The aim is to find, among 11 crystals that contain oxygen, one with a maximum zone-centre phonon frequency without LO shift of 598.06 cm⁻¹ to within 30.00 cm⁻¹. Each candidate is calculated in turn with PBE+D3(BJ)-ATM in the unnamed plane-wave code. Earlier calculations give the mean nearest-neighbour distance of each candidate:

| candidate | structure | mean nearest-neighbour distance (Å) |
|---|---|---|
| GaPO4 | I-4 | 1.598 |
| As2O3 | P-3m1 | 2.138 |
| KSrCO3F | P-6m2 | 1.836 |
| La2O3 | P-3m1 | 2.432 |
| BaSnO3 | cubic perovskite | 2.248 |
| TiO2 | P4_2/mnm | 1.952 |
| AlGaIn2O6 | P-6m2 | 1.974 |
| SiO2 | P3_121 | 1.624 |
| BPO4 | I-4 | 1.483 |
| ZrSnO3 | R3m | 2.070 |
| GeO2 | rutile | 1.895 |

Candidates are chosen using a trend seen in earlier results for crystals that contain oxygen. Those with a larger mean nearest-neighbour distance mostly show a lower maximum zone-centre phonon frequency without LO shift. The first result, for GeO2, is 805.23 cm⁻¹. This is too high, so the next candidate has a larger mean nearest-neighbour distance: ZrSnO3, with 2.070 Å. It gives 572.11 cm⁻¹. The target is met by ZrSnO3, at 572.11 cm⁻¹.